### A search over films that contain silicon for a given electron affinity

Using WC in GPAW, the electron affinity of 11 films that contain silicon is calculated one at a time until one comes to 4.001 eV, within 0.080 eV. The crystal structures were relaxed beforehand with a different method, PBE. We already have the band gap of each candidate from earlier calculations. I have listed them here:

```
candidate        crystal structure                    film  band gap (eV)
Si5Se2O8(0001)                   –  9 Å, Se at the surface            2.4
Si5S2O8(0001)                    –   9 Å, S at the surface            2.8
SiO2(10-10)                    R32                   4.6 Å            4.0
Si2GeN4(010)                P2_1/m                   7.5 Å            0.9
Mg3Si3S2O7(001)                  –   7 Å, S at the surface            1.7
SiSnSeO3(100)                    –  9 Å, Se at the surface            0.5
SnSiO4(100)                      –   9 Å, O at the surface            1.7
SiC(10-10)                  P6_3mc         5.4 Å, H-capped            3.1
Si2GeC(100)                 Pmn2_1                   3.4 Å            0.8
SiGe4(100)                    C2/m         5.8 Å, H-capped            1.6
CdSiN2(11-20)                  R3m                   9.5 Å            0.3
```

Among films that contain silicon, a larger band gap has mostly gone with a smaller electron affinity in earlier results. That helped decide which candidate to try.

1. Starting with Mg3Si3S2O7(001), the result was 4.330 eV.
2. Too high, so the search moved to a larger band gap. The next candidate, Si5Se2O8(0001) with 2.4 eV, gave 4.069 eV.

That matches the target of 4.001 eV within the tolerance, so this is the crystal I was looking for. It took two runs to find it.